The search covers 8 crystals that contain oxygen. Its aim is an effective electron mass of 0.94 mₑ, within 0.01 mₑ. Each step is one calculation with revPBE+D3(BJ) in VASP 6.6.1.

The following table shows the band gap for each candidate. The values come from earlier calculations.

```
candidate   structure  band gap (eV)
KBiO2            R-3m            1.0
InAgO2           R-3m            0.3
LiBiO2           R-3m            1.3
RbBiO2           R-3m            0.9
In2Ag3BiO6       C2/m            1.8
MgSnO2         P2_1/m            1.6
CaZn5O6          P3m1            0.9
AgBiO2           R-3m            1.0
```

This search draws on earlier results for crystals that contain oxygen. In those, the effective electron mass was mostly larger when the band gap was larger. The next candidate is chosen accordingly. The first candidate is MgSnO2. Its effective electron mass comes out as 0.60 mₑ. A result that is too low calls for a larger band gap. The candidate In2Ag3BiO6 has 1.8 eV. It yields 0.94 mₑ. This crystal is the one that was looked for.